We looked for a crystal among 11 crystals of two elements whose band gap is 3.769 eV, within 0.200 eV, calculating one candidate at a time using LDA+U in VASP.

Below, each candidate is listed with its volume per atom as found in earlier calculations.

| candidate | structure | volume per atom (Å³) |
|---|---|---|
| WO3 | P6/mmm | 14.90 |
| SiO2 | P4_2/mnm | 7.72 |
| MgIn3 | Cu3Au type | 22.96 |
| CdO | rock salt | 12.62 |
| GdSb | rock salt | 28.75 |
| TiO2 | fluorite | 9.18 |
| NiO | R-3m | 8.30 |
| WO2 | P4_2/mnm | 10.81 |
| MnO | R-3m | 10.41 |
| GdP | rock salt | 22.30 |
| LuIn3 | Cu3Au type | 22.29 |

Among crystals of two elements, a larger volume per atom has mostly gone with a smaller band gap in earlier results, and the search uses this. The search begins with WO2, which gives 0.000 eV. Since the value is too low, the next candidate should have a smaller volume per atom. That is SiO2, at 7.72 Å³, and it yields 5.673 eV. The last two results, joined by a straight line, suggest a volume per atom of about 8.76 Å³. The nearest candidate still available is TiO2 (fluorite) at 9.18 Å³. It gives 1.813 eV. A straight-line estimate through the last two results lands at a volume per atom of about 8.44 Å³. Since NiO, at 8.30 Å³, is closest among the rest, it was run next and gave 2.788 eV. The search aimed at 3.769 eV and ends here without a hit. The results so far, together with the rule used to choose candidates, put the volume per atom of the wanted crystal between 7.72 Å³ and 8.30 Å³. No untried candidate lies in that window. Of the crystals computed, NiO came closest, with 2.788 eV.